Using PBEsol in VASP 6.6.1, I look for the biaxial strain in the (001) plane at which TiO2 (Pnma) reaches a density of 2.697 g/cm³, within 0.006 g/cm³. Runs are available at -4.5, -3, -1.5 and 0 % and at no other settings.

Run one, at 0 %: 2.668 g/cm³.

The value so far is too low. Since stretching a crystal usually lowers its density, I moved to −1.5 %, which gives 2.697 g/cm³.

It matches the target of 2.697 g/cm³ within the tolerance. Search complete.